Tuning the volume per atom of Ge4Te3Se (Pm) through the share of Te replaced by S

At which share of Te replaced by S does the volume per atom of Ge4Te3Se (Pm) reach 19.917 Å³, within 0.300 Å³? We answer this with calculations using PBEsol in GPAW. The calculations can be done only at 0, 33.3, 66.7, 83.3 and 100 %.

We start at 83.3 %. The result is 21.392 Å³. We are above the target. With one run, the trend is unknown. The next run is at 33.3 % and gives 23.924 Å³.

The result drifted from the target. So we turn around and run at 100 %. It gives 19.919 Å³. This value is close enough to the target. No further runs are needed.

All runs just described are gathered in the table below. Read it from top to bottom to follow the order of the work.

```
share replaced (%)  volume per atom (Å³)
83.3                              21.392
33.3                              23.924
100                               19.919
```